Searching crystals that contain silver for a chosen maximum zone-centre phonon frequency without LO shift

Among 13 crystals that contain silver, one with a maximum zone-centre phonon frequency without LO shift of 364 cm⁻¹, within 10 cm⁻¹, is wanted. The calculations are done with LDA in CP2K, candidate by candidate.

Earlier calculations give the volume per atom for every candidate, as shown in the following table.

```
candidate,volume per atom (Å³)
AgBiSe2 (R-3m),23.30
InAgS2 (P3m1),23.55
AgSn4 (P-6m2),23.83
Al3Ni2Ag (P2/m),12.82
NiAg3 (P4/mmm),14.68
InAgSb2 (P-6m2),25.35
In4Ag (P-6m2),22.83
InAgSe2 (I-42d),26.68
LaAgO2 (R-3m),18.72
TlAgSe2 (I-42d),27.78
Ca3Ag3Bi2P (P-6),22.53
Cu2AgSn (P-6m2),16.93
AlGaAg2S4 (I-4),20.30
```

Among crystals that contain silver, earlier results suggest that the maximum zone-centre phonon frequency without LO shift is mostly lower when the volume per atom is larger. The search makes use of this trend.

For AgSn4, the first candidate, the calculated maximum zone-centre phonon frequency without LO shift is 130 cm⁻¹. The value lies below the target. We therefore choose a crystal with a smaller volume per atom, namely Cu2AgSn (16.93 Å³), which gives 278 cm⁻¹. The linear estimate from the last two results is a volume per atom of about 12.92 Å³. The closest remaining candidate is Al3Ni2Ag, with 12.82 Å³, and it yields 361 cm⁻¹. Since this is close enough to 364 cm⁻¹, we have found the crystal and stop here after three runs.